Tuning the lattice parameter a of Ge (diamond) through the share of Ge replaced by Si

The aim of this part of the work was to locate the share of Ge replaced by Si for which the lattice parameter a of Ge (diamond) equals 5.460 Å within a tolerance of 0.010 Å. The calculations were carried out with PET-OMAD-S in UPET 0.3.1. Since runs are possible only at 0, 25, 50, 87.5 and 100 %, the answer is restricted to these values.

We began at 0 %, where the calculation yields 5.672 Å. With the first run at the edge of the range giving too high a value, the search could continue in one direction only, and the run at 25 % then gave 5.601 Å. The straight line defined by the last two results crosses the target at approximately 75 %, so the next run was made at 87.5 %, the nearest available setting. It yields 5.458 Å. The run at 87.5 % meets the target with a value of 5.458 Å, concluding the search after three runs.